Which of these 11 lutetium-doped crystals that contain oxygen reaches a change in volume per atom of 1.3 %, within 0.1 %? We find out by running PBE in VASP 6.6.1 on one candidate after another. From earlier calculations we already know the distance to the site's neighbours of each candidate:

| candidate | crystal structure | defect | mean distance to neighbours (Å) |
|---|---|---|---|
| Y2TaNbO8 | C2 | Lu-doped, cell of 24 atoms | 2.3354 |
| LaYAl2O6 | R32 | Lu-doped, cell of 40 atoms | 2.2379 |
| ZrSiO4 | I4_1/a | Lu-doped, cell of 24 atoms | 2.3062 |
| ZrTiPb2O6 | P4mm | Lu-doped, cell of 40 atoms | 2.1756 |
| BaTaO3 | cubic perovskite | Lu-doped, cell of 40 atoms | 2.8190 |
| SrCu2O2 | I4_1/amd | Lu-doped, cell of 30 atoms | 2.3052 |
| Ca2SiCO6 | R32 | Lu-doped, cell of 40 atoms | 2.2761 |
| YBiO4 | I4_1/amd | Lu-doped, cell of 24 atoms | 2.3758 |
| YTaO4 | P2/c | Lu-doped, cell of 24 atoms | 2.3682 |
| BaZr2PbO6 | Pmm2 | Lu-doped, cell of 40 atoms | 2.8556 |
| Zr3HfO8 | Amm2 | Lu-doped, cell of 24 atoms | 2.2545 |

We can use a trend from earlier results. For lutetium-doped crystals that contain oxygen, the change in volume per atom is mostly smaller where the distance to the site's neighbours is larger. The first candidate is Lu-doped YBiO4, and its change in volume per atom comes out as -0.8 %. Too low, so we move to a smaller distance to the site's neighbours and try Lu-doped ZrTiPb2O6 (2.1756 Å), which gives 2.5 %. Drawing a straight line through the two latest results, we expect the target near a distance to the site's neighbours of 2.2484 Å. We take Lu-doped Zr3HfO8 (2.2545 Å) and get 1.3 %. This is the crystal we were looking for, found after three runs.